Finding the pressure that gives KSnI2Br (Amm2) a target volume per atom

Using PBEsol in VASP, I searched for the pressure that gives KSnI2Br (Amm2) a volume per atom of 38.41 Å³, within 0.40 Å³. I can give results for 0, 1.5, 3 and 6 GPa only, since these are the settings at which runs are possible.

I start at 0 GPa, which gives 44.12 Å³. The value so far is too high. Since pressure lowers the volume per atom, I moved to 1.5 GPa, which gave 40.94 Å³. A linear estimate from the last two runs puts the target near 2.7 GPa, so I run at 3 GPa, the closest available setting. It gives 38.55 Å³. This falls within the tolerance, so I ended the search.